The share of Hg replaced by Zn at which Cd3Hg2Te4Se (I-4m2) attains a given lattice parameter a

A search was made for the share of Hg replaced by Zn at which the lattice parameter a of Cd3Hg2Te4Se (I-4m2) equals 4.60 Å to within 0.01 Å, using r2SCAN as implemented in VASP. Only the settings 0, 25, 50, 75 and 100 % can be examined, as the runs are restricted to these values.

Starting at 50 %, the calculation gives 4.52 Å.

The value is too low, but the direction of the required change is not yet known. A calculation at 100 % gives 4.44 Å.

The value moved away from the target, and the search therefore turns to 0 %, on the opposite side, yielding 4.60 Å.

This lies within the tolerance, and the search ended there.